At what biaxial strain in the (001) plane does the band gap of NaBiS2 (I4_1/amd) reach 0.737 eV, to within 0.005 eV? This is answered with a series of PBEsol calculations in GPAW 26.7.0. Runs are possible at -2, -1, 0, +1 and +2 % and at no other setting.

A first calculation at −1 % returns 0.694 eV.
Too low. A single run cannot indicate the direction of change, so we try +1 % next, which gives 0.746 eV.
With the target bracketed by −1 % and +1 %, the search continues at 0 %. The result is 0.722 eV.
As the neighbouring settings 0 % and +1 % bracket 0.737 eV but both miss the tolerance, the search closes without a result. The nearest value is 0.746 eV, obtained at +1 %, and a straight line between the two results meets the target at approximately +0.6 %.